Among 13 crystals of space group R-3m, we want the one whose maximum zone-centre phonon frequency without LO shift lies within 20.00 cm⁻¹ of 324.87 cm⁻¹. We calculate the maximum zone-centre phonon frequency without LO shift for one candidate at a time with PET-OMat-S, using UPET.

From earlier calculations, the bulk modulus of each candidate is already known:

| candidate | bulk modulus (GPa) |
|---|---|
| Pt4GeTe5 | 90 |
| LaNbC2 | 170 |
| Li4InAgSn2 | 37 |
| Ta2Nb2WSi5 | 152 |
| MgAl4 | 64 |
| CoPdSe2 | 85 |
| TaB2 | 265 |
| Sr2PCl | 30 |
| Sc4AlN5 | 199 |
| AlCoNi2 | 168 |
| CaPbTe2 | 37 |
| ScAuO2 | 127 |
| Ga6InN7 | 190 |

Among crystals of space group R-3m, a higher bulk modulus has mostly gone with a higher maximum zone-centre phonon frequency without LO shift in earlier results, and this guides which candidate to try next.

First up is ScAuO2, with a calculated maximum zone-centre phonon frequency without LO shift of 633.12 cm⁻¹. That is above the target, so the next candidate should have a lower bulk modulus: Sr2PCl, whose bulk modulus is 30 GPa. It gives 236.03 cm⁻¹. The last two results, joined by a straight line, indicate a bulk modulus of about 52 GPa. The next candidate is therefore MgAl4, whose bulk modulus of 64 GPa is closest, and the calculation gives 310.98 cm⁻¹. That meets the requirement, and this crystal is the one the search was after. The search took three runs.